## Targeting a given effective electron mass within crystals that contain mercury

The question is which of 12 crystals that contain mercury has an effective electron mass of 0.18 mₑ, within 0.01 mₑ. The effective electron mass is calculated with PBE in GPAW, one candidate at a time. All structures were first relaxed with r2SCAN and then used for these calculations. Values of the band gap, known from earlier calculations, are given for each candidate in the table below.

| candidate | band gap (eV) |
|---|---|
| Zn2Cd3HgS6 (Cm) | 0.937 |
| Zn2CdHgS4 (Cm) | 0.858 |
| Ga2HgS4 (Aem2) | 1.072 |
| ZnBe5Cd3Hg3S12 (P31m) | 0.811 |
| Zn2Cd3HgSe6 (Cm) | 0.367 |
| Ga2HgS4 (Ama2) | 0.663 |
| Mg4HgTe5 (I-4) | 1.601 |
| Li2HgSiTe4 (I-42m) | 0.895 |
| ZnCd9Hg2S12 (Cm) | 0.886 |
| Be4HgTe5 (I-4) | 1.976 |
| MgCd2HgS4 (P3m1) | 0.802 |
| Cd4HgTe5 (I-4) | 0.395 |

Among crystals that contain mercury, a larger band gap mostly goes with a larger effective electron mass, according to earlier results. The search uses this trend to pick the next candidate.

1. First, MgCd2HgS4 is calculated, giving an effective electron mass of 0.11 mₑ.
2. Since the result falls short of the target, the next choice is Li2HgSiTe4, whose band gap of 0.895 eV is larger. It yields 0.13 mₑ.
3. A value that is too low calls for a larger band gap, so Zn2Cd3HgS6, whose band gap is 0.937 eV, is calculated next, giving 0.12 mₑ.
4. The step to Zn2Cd3HgS6 led away from the target, against the rule of thumb, so the band gap cannot be the whole story. The search carries on. The next candidate, Ga2HgS4 (Aem2), has a larger band gap of 1.072 eV, chosen because the last result was too low. Its result is 0.19 mₑ.

The search therefore ends here, with this crystal as the one sought.